Which of 10 films that contain niobium has a surface energy of 1.1 J/m², to within 0.1 J/m²? The surface energy is calculated with PET-MAD-S 1.6+D3(BJ) in UPET, one candidate at a time.

Earlier calculations give the mean nearest-neighbour distance of each candidate, as listed below.

| candidate | crystal structure | film | mean nearest-neighbour distance (Å) |
|---|---|---|---|
| NbNO(110) | I4_1md | 7.0 Å | 1.88 |
| NbP(110) | I4_1md | 3.5 Å | 2.47 |
| Ba2LaNbO6(010) | C2/m | 6.1 Å | 2.13 |
| MgNb2S4(001) | Pnnm | 6.7 Å | 2.40 |
| NbVO5(100) | Pmn2_1 | 5.6 Å | 1.72 |
| LaNbO4(101) | I4_1/a | 4.9 Å | 1.92 |
| NbAlO4(100) | C2/m | 11.7 Å | 1.86 |
| NbAs(110) | I4_1md | 8.5 Å | 2.57 |
| NbO2(110) | I4_1/a | 10.3 Å | 1.96 |
| NbVBi2O8(100) | I-4m2 | 3.7 Å | 1.85 |

For films that contain niobium, earlier results link a larger mean nearest-neighbour distance with a higher surface energy in most cases. That trend steers the choice of candidate. The first candidate is NbVBi2O8(100), with a surface energy of 0.6 J/m². Too low. The next candidate should have a larger mean nearest-neighbour distance, so Ba2LaNbO6(010) (2.13 Å) is tried. It gives 1.2 J/m². This is the crystal in question, and the search ends.